This section determines the biaxial strain in the (001) plane for which GaB3P2N2 (Cm) has a strain normal to the plane of -0.6 %, with a tolerance of 0.1 %. The calculations were done with the unnamed plane-wave code at the PBE+D3(BJ) level. Only the settings -2, -1, +1 and +2 % can be run.

A first calculation at -2 % yields 1.0 %.

Given that the present value is too high and that a crystal that is stretched in a plane usually gets thinner across it, the appropriate next setting is +1 %. It gives -0.5 %.

The result is within the tolerance, so no further runs are needed. Total: two runs.